### Determination of the pressure giving a set mean nearest-neighbour distance for Al2GaInSbAs3 (Pm)

Task: find the pressure at which Al2GaInSbAs3 (Pm) has a mean nearest-neighbour distance of 2.488 Å (tolerance 0.002 Å). Method: PBEsol, in GPAW 26.7.0. Only the settings 0, 1, 2 and 3 GPa are available for calculation.

Starting at 0 GPa: 2.524 Å. Result so far: too high. Known relation: pressure usually brings the atoms closer together. Next setting accordingly: 1 GPa. Value: 2.511 Å.

Estimate (straight line, last two runs): 2.8 GPa. Available setting closest to it: 3 GPa, with 2.487 Å. The result lies within the tolerance around the target 2.488 Å. The search stops after three runs.